To find which of 11 crystals that contain tin has a formation energy of −2.3496 eV/atom within 0.0800 eV/atom, calculations with SevenNet-l3i5 in SevenNet 0.13.0 were carried out candidate by candidate. Values of the volume per atom, obtained in earlier calculations, are available for all candidates and are listed below.

\begin{tabular}{lrr}
\hline
candidate & structure & volume per atom (Å³) \\
\hline
CdSnTeSe & R3m & 28.104 \\
Ba4SnPbO8 & Cmmm & 17.794 \\
Ni3Sn2Sb & P6/mmm & 17.906 \\
Rh3Sn2S2 & R-3m & 18.220 \\
Si6GeSnO16 & Immm & 8.738 \\
KLuSn2O6 & Amm2 & 13.703 \\
Hf3SnS8 & P-4m2 & 21.030 \\
CuAgPtSn & F-43m & 16.750 \\
SnPbBi2O6 & Pmm2 & 17.427 \\
FePdSn2 & P6/mmm & 19.876 \\
CuAu3Sn4 & C2/m & 22.707 \\
\hline
\end{tabular}

Among crystals that contain tin, a larger volume per atom has been found in earlier results to go mostly with a higher formation energy, and the choice of candidates was guided accordingly.

For CuAgPtSn, the first candidate, the calculation gave −0.1494 eV/atom. This result is too high, so a candidate with a smaller volume per atom was taken next: Si6GeSnO16, with a volume per atom of 8.738 Å³. It gave −2.2948 eV/atom. With this, the sought crystal was found after two runs in total.